At which biaxial strain in its plane does the band gap of Al2SeS (single layer) reach 1.97 eV, within 0.02 eV? Calculations with RPBE in GPAW 26.7.0 answer this. All crystal structures had first been relaxed with PBEsol, and the calculations start from these. Runs are possible at 0, +1.5, +3 and +6 % and at no other setting.

A first run is made at 0 %, and it gives 2.10 eV. Next comes +3 %, which gives 1.93 eV. It is chosen because the first run, made at the extreme setting, gave a value that was too high, so only settings on the opposite side are left to try.

With the target somewhere between the results at 0 % and +3 %, the next setting is +1.5 %, lying between them. This gives 2.02 eV. The settings +1.5 % and +3 % are neighbours, and the target of 1.97 eV lies between their results, but neither result is within the tolerance. The closer of the two is +3 %, with 1.93 eV. A straight line between the two results reaches the target at about +2.3 %.